We look for the pressure at which MgF2 (rutile) has a volume per atom of 10.039 Å³. A deviation of up to 0.040 Å³ is accepted. Each run is a PBEsol calculation with Quantum ESPRESSO 7.5. Only the settings 0, 2.5, 5, 7.5 and 10 GPa are available for runs.

Starting point: 0 GPa. This gives 10.934 Å³. So far the result is too high. From physics, pressure lowers the volume per atom. The next setting is chosen on the side this points to. 2.5 GPa gives 10.675 Å³.

The last two runs suggest, by a straight line, a setting of about 8.6 GPa. The closest we can use is 7.5 GPa. It gives 10.239 Å³. A straight line through the last two points hits the target near 9.8 GPa. Running at 10 GPa, the closest setting, gives 10.051 Å³. That is within the tolerance of the target. The search ends here.